The question is which strain along a shortest lattice vector under uniaxial stress gives TiBr2 (single layer) an electron affinity of 4.064 eV, with a tolerance of 0.006 eV. Runs with PBEsol in GPAW 26.7.0 settle it. Before these calculations, we relax the crystal structures with r2SCAN. We can run the calculation only at -1.2, 0, +1.2 and +2.4 %.

The first run, at 0 %, gives 4.020 eV. This value is too low, and one run does not tell us which way to go, so we add a second run at +1.2 %. It gives 4.046 eV. A straight line through the last two runs reaches the target at about +2.0 %. The nearest available setting is +2.4 %, and it gives 4.075 eV. Both +1.2 % and +2.4 %, two adjacent settings, miss the tolerance, although their results enclose the target 4.064 eV. The best available choice is +2.4 %, with 4.075 eV. Linear interpolation between the two results gives about +1.9 % as the point where the target lies.

For reference, the next table gathers all of these runs in the sequence in which they were performed.

| strain (%) | electron affinity (eV) |
|---|---|
| 0 | 4.020 |
| 1.2 | 4.046 |
| 2.4 | 4.075 |